We searched for the shear strain between [001] and [110] at which the band gap of NaNbO3 (P4mm) equals 1.86 eV to within 0.01 eV. All runs used LDA as implemented in VASP 6.6.1. No setting other than 0, +1.8, +3.6 and +5.4 % is accessible to the calculations.

The first run, at 0 %, gave 1.70 eV. Starting at the limit of the range, the first run gave too low a value. The remaining settings all lie on one side of it. Of these, +1.8 % comes next. Its run gives 1.81 eV. Since the last step moved toward the target without reaching it, we went on to +3.6 %. This gave 1.86 eV. This meets the tolerance. In total, the search required three runs.